Using VASP with r2SCAN, we search for the biaxial strain in its plane that gives Ca2FeClO3 (single layer) a density of states near the Fermi level of 0.180 states/eV per atom, accepting any result within 0.005 states/eV per atom of this value. The structures used here were not relaxed in the present calculations but had previously been relaxed with PBE. Only the settings -2, -1, 0 and +1 % are admissible in the runs, which means that the search proceeds over these values alone.

Starting at 0 %, we obtain 0.103 states/eV per atom.
Since the value is too low and a single point cannot indicate which way to proceed, a second run at -2 % follows. It gives 0.182 states/eV per atom.
The result therefore agrees with the target of 0.180 states/eV per atom within the tolerance, and no further runs are needed.
If the runs are interpolated, the setting at which the value is exactly 0.180 states/eV per atom comes to about -1.95 %.